Choice of the isotropic strain for a prescribed energy above the undeformed crystal of CsSnI3 (cubic perovskite)

For CsSnI3 (cubic perovskite), the isotropic strain required for an energy above the undeformed crystal of 2.1 meV/atom within 0.6 meV/atom is located by successive PBE runs in the unnamed plane-wave code. Calculations are available only at the following settings: +0.6, +1.2, +1.8, +2.4 and +3 %.

Starting at +1.8 %, the calculation returns 4.9 meV/atom. It is known that the energy rises as the crystal is deformed further. As the value so far is too high, the search moves to +1.2 %, which gives 1.8 meV/atom. As this is within tolerance of the target value, no further runs are needed.